# Searching crystals of space group Cc for a crystal with the transverse speed of sound I need

Among 12 crystals of space group Cc, I looked for one with a transverse speed of sound of 1.88 km/s (within 0.07 km/s), calculating the candidates one after another with PBEsol in VASP 6.6.1. From earlier calculations, the mean nearest-neighbour distance of each candidate is already known:

| candidate | mean nearest-neighbour distance (Å) |
|---|---|
| MgSiS3 | 2.16 |
| Ga2TeSeS | 2.38 |
| SiGeP2O | 1.93 |
| TiGeN2O | 1.80 |
| TiGeP2O | 1.99 |
| SiGeSb2O | 2.08 |
| HfGeN2O | 1.83 |
| Al3AsP2 | 2.38 |
| ZrSiN2O | 1.73 |
| ZnBeCdTe3 | 2.53 |
| AlInSe3 | 2.41 |
| SiGeAs2O | 1.98 |

Since earlier results for crystals of space group Cc show that a larger mean nearest-neighbour distance mostly comes with a lower transverse speed of sound, that relation is used to decide which candidate to try.

Ga2TeSeS was calculated first and gives a transverse speed of sound of 1.96 km/s. That is too high, so the next candidate should have a mean nearest-neighbour distance that is larger: AlInSe3, with 2.41 Å. It gives 1.85 km/s. This is the one we were after, which ends the search after two runs.